We determine the share of Pb replaced by Sr at which the longitudinal speed of sound of PbS (rock salt) reaches 3.825 km/s within 0.080 km/s, using PBEsol calculations in VASP 6.6.1. We considered exclusively the values 0, 25, 50, 75 and 100 %.

A first calculation at 50 % returns 4.162 km/s. Above target after one run, the search continues at 0 %, with a result of 3.668 km/s. Following a straight line through the latest pair of runs points to roughly 16 %. The calculation at 25 % returns 3.872 km/s. The result agrees with the target of 3.825 km/s within the tolerance, and the search is complete.